### Searching crystals of space group P3m1 for a chosen maximum zone-centre phonon frequency without LO shift

This entry searches 14 crystals of space group P3m1 for a maximum zone-centre phonon frequency without LO shift of 314.80 cm⁻¹. A deviation of 20.00 cm⁻¹ is accepted. Each candidate is calculated in turn with PET-OMat-S in UPET.

The table below lists one value per candidate. That value is the mean nearest-neighbour distance, taken from earlier calculations.

```
candidate   mean nearest-neighbour distance (Å)
NiAuPdSn                                   2.54
HgPb5TeSe5                                 3.00
Ga8P3N5                                    2.07
CrRuN2                                     1.90
MgBeCd2S4                                  2.37
Al2GaInP4                                  2.41
Zn2Hg2SeS3                                 2.44
VMoAs2                                     2.52
Co2NiSiGe                                  2.35
CuIrSbAs                                   2.60
Ta2CrMoN4                                  1.95
NiPd2WSi2                                  2.55
Nb4V2C3N3                                  2.16
CoPtRuSi6                                  2.37
```

This search draws on earlier results for crystals of space group P3m1. In those, the maximum zone-centre phonon frequency without LO shift was mostly lower when the mean nearest-neighbour distance was larger. The next candidate is chosen accordingly.

1. First, Ga8P3N5 is calculated. It gives 629.53 cm⁻¹.
2. This is above the target. The next candidate should have a larger mean nearest-neighbour distance. The choice is NiPd2WSi2 (2.55 Å), which gives 284.63 cm⁻¹.
3. The last two results, joined by a straight line, suggest a mean nearest-neighbour distance of about 2.51 Å. Among those left, VMoAs2 (2.52 Å) is closest, and it gives 303.51 cm⁻¹.

This is the crystal sought. The search stops after three runs.